# Finding a target mean nearest-neighbour distance among crystals of space group P4/mmm that contain fluorine

Which of 9 crystals of space group P4/mmm that contain fluorine has a mean nearest-neighbour distance of 2.39 Å, within 0.02 Å? The mean nearest-neighbour distance is calculated with LDA in SIESTA 5.4.2, one candidate at a time.

The following table gives the known mean atomic mass of every candidate.

| candidate | mean atomic mass (u) |
|---|---|
| GaHF2 | 27.2 |
| AlPbS2F | 63.5 |
| Mg2SnPF3 | 36.5 |
| NaBr2F | 50.4 |
| KAgF3 | 40.8 |
| SrCaF4 | 33.9 |
| InH2F | 34.0 |
| BaSrF4 | 50.2 |
| Sr2AsF | 67.3 |

To choose among the candidates, we use what earlier results for crystals of space group P4/mmm that contain fluorine show: a higher mean atomic mass mostly comes with a larger mean nearest-neighbour distance.

1. We begin with Sr2AsF. Its mean nearest-neighbour distance comes out as 2.65 Å.
2. Since the result lies above the target, we turn to a crystal with a lower mean atomic mass. This is NaBr2F, at 50.4 u, and it gives 2.40 Å.

This is close enough to 2.39 Å, so this crystal is the answer to the search.